The question is what pressure brings the minimum direct gap of Cu2O (Pn-3m) to 0.83 eV, give or take 0.01 eV. It is settled by rSCAN calculations in GPAW 26.7.0. The structures used here were relaxed in advance at the r2SCAN level. No setting other than 0, 4, 8, 12 and 16 GPa can be run.

At 0 GPa, the first calculation gives 0.76 eV. The first run used the setting at one end of the range, and its value was too low. Only settings on one side remain, so 8 GPa is next. It gives 0.90 eV. On a linear estimate the target lies at about 4.0 GPa. The nearest setting that can be used is 4 GPa. It gives 0.83 eV. This is close enough, and the search ends.